Out of 12 films with (11-20) faces that contain phosphorus, one with an ionisation energy of 5.432 eV is wanted, within 0.020 eV. The ionisation energy of each candidate is calculated separately, with PBEsol in GPAW.

From earlier calculations, the band gap is already known for each candidate. The values are as follows.

```
candidate          crystal structure                     film  band gap (eV)
AlP(11-20)                  wurtzite                    9.7 Å           1.80
AlIn2P2N(11-20)                 P3m1                    7.7 Å           0.92
GaInSbP(11-20)                   R3m                    4.2 Å           1.55
LiCrPBr(11-20)                  P3m1                    7.0 Å           0.18
GaP(11-20)                  wurtzite                    9.6 Å           1.58
AlGaInP3(11-20)                 P3m1                    5.9 Å           0.51
Mg2PCl(11-20)                  P-6m2                   11.2 Å           1.49
Al2PN(11-20)                     R3m                    8.6 Å           0.61
Be3Si3SbP5(11-20)                  –  11 Å, Sb at the surface           0.20
GaInAsP(11-20)                  P3m1                    4.1 Å           1.73
GaInP2(11-20)                    R3m                    4.0 Å           1.86
ZnSiP2(11-20)                    R3m                    7.5 Å           0.51
```

For films with (11-20) faces that contain phosphorus, earlier results indicate that the ionisation energy is mostly higher where the band gap is larger. The choice of candidates follows this trend. Starting with AlIn2P2N(11-20), the calculated ionisation energy is 5.382 eV. The result is below the target. We therefore move to a crystal with a larger band gap, namely Mg2PCl(11-20) (1.49 eV), which gives 4.954 eV. Contrary to the rule of thumb, Mg2PCl(11-20) moved the result further from the target. This shows that the band gap is not all that matters. We continue. Since the value is too low, the next choice is AlP(11-20), with a larger band gap of 1.80 eV. The result is 5.806 eV. A linear estimate from the last two results places the target near a band gap of 1.66 eV. The closest remaining candidate is GaInAsP(11-20) (1.73 eV), which gives 5.434 eV. This is the crystal the search was looking for.